Goal: find the pressure at which the lattice parameter c of InTlPN (R3m) reaches 19.283 Å, within 0.020 Å. Calculated with PBEsol in the unnamed plane-wave code. The available settings are 0, 1.5, 3 and 6 GPa. Nothing in between can be run.

Run 1, at 0 GPa, gives 19.584 Å. The result is too high. From physics, pressure usually shortens the lattice parameters. So the search goes to 3 GPa. It gives 19.412 Å. A line through the last two points hits the target near 5.2 GPa. Closest option is 6 GPa. Got 19.272 Å. Close enough to 19.283 Å. Search done after three runs.